Of 10 point defects in crystals that contain boron, one with a gap between filled and empty levels of 0.48 eV, within 0.05 eV, is sought. Each candidate is calculated in turn with r2SCAN in VASP 6.6.1.

Values of change in volume per atom from earlier calculations are as follows.

| candidate | crystal structure | defect | change in volume (%) |
|---|---|---|---|
| GaBN2 | P3m1 | Sn-doped, cell of 48 atoms | 1.92 |
| TlBS3 | P2_1/c | 25% Si | 1.52 |
| Li3BN2 | P4_2/mnm | Si-doped, cell of 24 atoms | 5.89 |
| Al5BN6 | R3 | Ge-doped, cell of 48 atoms | 3.38 |
| BPO4 | I-4 | V-doped, cell of 30 atoms | 4.67 |
| BP | zinc blende | S-doped, cell of 54 atoms | −0.10 |
| SiB3 | Imma | C-doped, cell of 32 atoms | −0.94 |
| AlGaB4N6 | Pm | Si-doped, cell of 24 atoms | 4.09 |
| Al3B5N8 | Cm | Ge-doped, cell of 32 atoms | 0.61 |
| CrBO3 | R-3c | N-doped, cell of 40 atoms | −0.09 |

Among point defects in crystals that contain boron, a larger change in volume per atom has mostly gone with a larger gap between filled and empty levels in earlier results. The choice of candidate follows this trend. First candidate: TlBS3 with 25% Si, with a gap between filled and empty levels of 0.74 eV. Too high. Next candidate, smaller in change in volume per atom: Ge-doped Al3B5N8 (0.61 %), with 0.48 eV. The target is 0.48 eV, and this crystal meets it. Total: two runs.